To find the pressure for which the maximum zone-centre phonon frequency without LO shift of Y2ScAlO6 (P-6m2) is 874.35 cm⁻¹ (within 2.00 cm⁻¹), I ran a series of PBEsol calculations in VASP. Only 0, 3, 6 and 9 GPa can be used as settings.

Starting at 0 GPa, I obtain 825.19 cm⁻¹. The value from the first run, taken at an end of the range, was too low. The settings left to try all lie on the same side of it. Of these, 3 GPa is next, with a result of 842.35 cm⁻¹. Drawing a straight line through the two most recent results puts the target at roughly 8.6 GPa. The nearest setting I can use is 9 GPa. It gives 874.69 cm⁻¹. This meets the target: at 9 GPa, the value is 874.69 cm⁻¹.